**Candidate search for a specified formation energy among crystals of space group Pm**

Calculations with SevenNet-l3i5+D3(BJ) in SevenNet 0.13.0 were run on one candidate at a time to find which of 15 crystals of space group Pm had a formation energy of −2.15 eV/atom, within 0.08 eV/atom.

Earlier calculations had already given volume per atom for every candidate. These values are listed below.

```
candidate    volume per atom (Å³)
Hf2SiGeO8                   10.59
WMo3Te2S6                   19.00
Mo4TeSe6S                   20.19
ZrSi4GeN8                   11.86
Si2GeSnO8                    9.33
WMo3Te2Se6                  21.12
Ga8Te3Se3S2                 26.08
CsNaH2O2                    18.00
Ge3Sn3N8                    14.61
In4Se3S                     28.95
HfSi4GeN8                   11.79
RbNaH2O2                    15.82
La2Sc2N3F3                  14.92
Mg4ZnCdO6                   10.13
KNaH2O2                     13.27
```

Candidates were picked using a trend seen in earlier results for crystals of space group Pm, where those with a larger volume per atom mostly showed a higher formation energy. The first calculation, for KNaH2O2, gave −1.36 eV/atom. The result was above the target, so the next candidate had a smaller volume per atom. This was Si2GeSnO8 (9.33 Å³), which gave −2.14 eV/atom. The tolerance was met with this crystal, and the search ended.